### Solution: choosing the pressure that gives Nb (bcc) its wanted Fermi velocity

Question: which pressure gives Nb (bcc) a Fermi velocity of 5.88 ×10⁵ m/s, within 0.01 ×10⁵ m/s? It is answered by runs with PBEsol in VASP 6.6.1. The setting must be one of 0, 3, 6, 9 and 12 GPa, as no other runs are possible.

Run one is made at 0 GPa and gives 5.72 ×10⁵ m/s. Result of the first run: too low, at an extreme setting. That leaves the settings on one side only. Next: 3 GPa, which gives 5.80 ×10⁵ m/s. By a linear estimate from the last two runs, the target lies near 6.0 GPa. The closest setting available, 6 GPa, gives 5.88 ×10⁵ m/s. Since this lies within the tolerance of the target value, no further runs are needed.

The table below collects every run from the steps above, in the order they were carried out.

\begin{tabular}{lr}
\hline
pressure (GPa) & mean Fermi velocity (×10⁵ m/s) \\
\hline
0 & 5.72 \\
3 & 5.80 \\
6 & 5.88 \\
\hline
\end{tabular}